Adjustment of the volume per atom of TiO2 (P6_222) by variation of share of Ti replaced by Ge

This section determines the share of Ti replaced by Ge required for TiO2 (P6_222) to reach a volume per atom of 19.2 Å³ within 0.1 Å³. All runs were performed in LAMMPS 22 Jul 2025 at the rigid-ion Morse level. The runs are restricted to the settings 0, 33.3, 66.7 and 100 %.

The first run, at 100 %, gave 17.1 Å³. A value that was too low was obtained with the first run, which used an extreme setting. Settings on one side only are left to be tried. 66.7 % was run next and yielded 17.8 Å³. A linear estimate from the last two results places the target near 0 %. The closest available setting is 0 %, which gave 19.2 Å³. This lies within the tolerance, and the search was completed.